**Determination of the pressure at which ZnCd2SeS2 (P3m1) attains a specified change in volume per atom**

Which pressure gives ZnCd2SeS2 (P3m1) a change in volume per atom of -8.0 %, to a tolerance of 0.3 %? Runs with PBEsol in VASP 6.6.1 settle the question. The available runs are limited to the settings 1.5, 3, 4.5 and 6 GPa.

The search begins at 3 GPa, which gives -4.4 %. With the value too high and only one run available, the direction is unknown, and a second run at 6 GPa returns -7.9 %. This falls within the tolerance of the target, so the search ends.